Calculations with PBE in VASP 6.6.1 were used to find the pressure at which BiSbO4 (P-4m2) has a volume per atom of 12.226 Å³, within 0.050 Å³. Only the settings 0, 4, 8 and 12 GPa can be computed.

A first calculation at 0 GPa yielded 13.289 Å³.

So far the result is too high. It is known that pressure lowers the volume per atom. The search therefore moves to 4 GPa. There the value is 12.828 Å³.

A straight line through the last two runs reaches the target at about 9.2 GPa. The nearest available setting is 8 GPa, which gave 12.477 Å³.

The last two runs define a straight line that meets the target at roughly 10.9 GPa. The nearest setting we could use was 12 GPa, and it gave 12.191 Å³.

This meets the tolerance. In total, the search required four runs.